In this exercise we ask at which share of Se replaced by S the density of PdSe2 (Pa-3) reaches 5.7 g/cm³, within 0.1 g/cm³. We answer it with SevenNet-0 calculations in SevenNet. Only the settings 0, 37.5, 50, 87.5 and 100 % are open to us, so we work with these.

The first run, at 100 %, gives 5.5 g/cm³.
We began at one end of the range and got a value below the target. The search can only continue in one direction now. Trying 87.5 % gives 5.7 g/cm³.
The result falls within the tolerance, so the search is finished after two runs.